Screening crystals that contain nickel for a wanted mean nearest-neighbour distance

We are looking among 9 crystals that contain nickel for one with a mean nearest-neighbour distance of 2.52 Å, to within 0.03 Å. Each candidate is calculated separately with PBEsol in VASP. For every candidate we already know the mean atomic mass. It is listed below.

| candidate | structure | mean atomic mass (u) |
|---|---|---|
| GdNi5 | P6/mmm | 75.1 |
| NiPd4PtSi3 | Pm | 84.9 |
| NiAgSe2S2 | P2/m | 64.8 |
| CaNiGeH | P4/nmm | 43.1 |
| Ni3Ag2 | R-3m | 78.4 |
| NiN2O6 | Pa-3 | 20.3 |
| InNiCuAg | Pmmm | 86.2 |
| Ni4N | P-43m | 49.8 |
| CaNi4Si2Pb | P-6m2 | 67.3 |

A useful guide for crystals that contain nickel: in earlier results, a higher mean atomic mass mostly came with a larger mean nearest-neighbour distance. We choose candidates with this in mind.

First up is CaNi4Si2Pb, with a result of 2.45 Å.

To bring the value up we choose a higher mean atomic mass: GdNi5 has 75.1 u and gives 2.46 Å.

Below target, so we go to Ni3Ag2, whose mean atomic mass is higher at 78.4 u. Result: 2.51 Å.

This is within the tolerance, so the search ends with this crystal after three runs.